### Matching a required density of states near the Fermi level within a set of films that contain rhodium

Using PBE in VASP, the density of states near the Fermi level is calculated for one candidate after another, in order to find which of 9 films that contain rhodium reaches 1.299 states/eV per atom within 0.040 states/eV per atom. For each candidate, the mean nearest-neighbour distance has already been calculated. The values are as follows.

| candidate | crystal structure | film | mean nearest-neighbour distance (Å) |
|---|---|---|---|
| RhRuO4(001) | P2_1/c | 5.1 Å | 1.891 |
| Pt2Rh(0001) | – | 14 Å, Pt at the surface | 2.740 |
| RhRu2(0001) | CdI2 type | 13.2 Å | 2.647 |
| Al2PtRh(110) | P4/mmm | 4.4 Å | 2.559 |
| RhIrO4(100) | Cmmm | 12.8 Å | 1.966 |
| Co2Rh(11-20) | CdI2 type | 6.5 Å | 2.424 |
| CoRh(11-20) | R-3m | 6.6 Å | 2.497 |
| Cu2Rh(001) | I4/mmm | 16.4 Å | 2.583 |
| RhO2(001) | rutile | 7.8 Å | 1.916 |

The choice is guided by earlier results for films that contain rhodium: where the mean nearest-neighbour distance is larger, the density of states near the Fermi level is mostly higher as well.

For Pt2Rh(0001), the first candidate, the calculation gives 2.049 states/eV per atom. As the value exceeds the target, the next candidate should have a smaller mean nearest-neighbour distance. This is CoRh(11-20), at 2.497 Å, which gives 1.423 states/eV per atom. The last two results suggest, by a linear estimate, a mean nearest-neighbour distance of about 2.449 Å. Co2Rh(11-20) is closest among those left, at 2.424 Å. It yields 1.316 states/eV per atom. This crystal therefore satisfies the condition, and the search ends after three runs.